Determination of the strain along [010] under uniaxial stress required for a target volume per atom in ScTiN2 (Pmmn)

The strain along [010] under uniaxial stress at which the volume per atom of ScTiN2 (Pmmn) reaches 10.414 Å³, within 0.010 Å³, was determined from PBE calculations performed with VASP. No runs are possible at settings other than -2, -1, 0, +1 and +2 %.

The search was started at 0 %, where 10.456 Å³ was found. The value obtained so far was too high. Since stretching a crystal usually gives it more volume, the search moved to −1 %, which gave 10.391 Å³. No setting was found that meets the tolerance. The results for −1 % and 0 %, two neighbouring settings, lie on either side of 10.414 Å³. With 10.391 Å³, −1 % comes closest. Interpolating linearly between the two results gives an estimate of about −0.6 %.